**The band gap of NaHO (P2_1/m) and the strain along [001] under uniaxial stress that delivers it**

The question is simple: for which strain along [001] under uniaxial stress does the band gap of NaHO (P2_1/m) come to 3.02 eV, within a margin of 0.01 eV? Calculations with PBEsol in VASP supply the answer. Any answer has to come from a short list, since runs are available at -2.4, -1.2, 0, +1.2 and +2.4 % and nowhere in between.

The first run, at +2.4 %, gives 2.95 eV. The search began at an extreme setting, and the result came out too low. That leaves settings on one side only. Trying 0 % next gives 2.99 eV. The change was in the right direction, though too small. Pushing on to -1.2 % gives 3.02 eV. That is within the tolerance, so the search stops here.